The aim is to find the share of P replaced by As at which Be2SiGeP4 (I-4) has a band gap of 1.109 eV, to within 0.010 eV. Runs are made with r2SCAN in VASP 6.6.1. Only the following settings can be run: 0, 25, 50, 75 and 100 %.

Starting at 100 %, the value comes out as 0.866 eV. First run: extreme setting, value too low. Only the settings on one side remain, so 50 % comes next. Result: 0.940 eV. The change went the right way, so we go on to 0 %. The result is 1.103 eV. This is within the tolerance, so the search stops here.